### Search among crystals of three elements for a given mean nearest-neighbour distance

Among 13 crystals of three elements, the workflow seeks one with a mean nearest-neighbour distance within 0.0200 Å of 2.0429 Å, calculating the mean nearest-neighbour distance with PET-OMat-S in UPET 0.3.1 for one candidate at a time.

The mean atomic mass of each candidate is already known:

<table>
<tr><th>candidate</th><th>structure</th><th>mean atomic mass (u)</th></tr>
<tr><td>HfNbN2</td><td>C2/m</td><td>74.85</td></tr>
<tr><td>GdTiGe</td><td>I4/mmm</td><td>92.58</td></tr>
<tr><td>AlCu2Mo3</td><td>P4/mmm</td><td>73.65</td></tr>
<tr><td>SiGe3Pb2</td><td>Cm</td><td>110.06</td></tr>
<tr><td>HgIr3N</td><td>Pm-3m</td><td>158.25</td></tr>
<tr><td>Zn3TeS2</td><td>P3m1</td><td>64.64</td></tr>
<tr><td>ZnSnO3</td><td>Pnma</td><td>46.42</td></tr>
<tr><td>VCr4N5</td><td>R-3m</td><td>32.90</td></tr>
<tr><td>Cr4GeS8</td><td>F-43m</td><td>41.31</td></tr>
<tr><td>NiPtGe</td><td>Pm</td><td>108.80</td></tr>
<tr><td>Mn2CoIr</td><td>C2/m</td><td>90.26</td></tr>
<tr><td>NiAgRu2</td><td>P4/mmm</td><td>92.18</td></tr>
<tr><td>TiV2C</td><td>Cmcm</td><td>40.44</td></tr>
</table>

Earlier results for crystals of three elements indicate that those with a higher mean atomic mass mostly have a larger mean nearest-neighbour distance, and the search uses this.

HfNbN2 comes first and gives 2.2342 Å. To lower the result, ZnSnO3 is tried, with a lower mean atomic mass of 46.42 u. It gives 2.0415 Å. With this crystal the target 2.0429 Å is met, and the search ends after two runs.